Using VASP with PW91, we vary the thickness of a film with (311) faces for Nb (bcc) until its work function comes to 3.716 eV, within 0.010 eV. Before these calculations, all structures were relaxed with a different method, PBEsol. Calculations can be done at 4, 4.5, 5 and 5.5 Å only, which sets the resolution of the answer.

The first run, at 4 Å, gives 3.914 eV.

Run one was made at the edge of the available settings. Its value was too high, which leaves settings on one side only. Setting 4.5 Å comes next and gives 3.723 eV. This is within the tolerance, so the search stops here.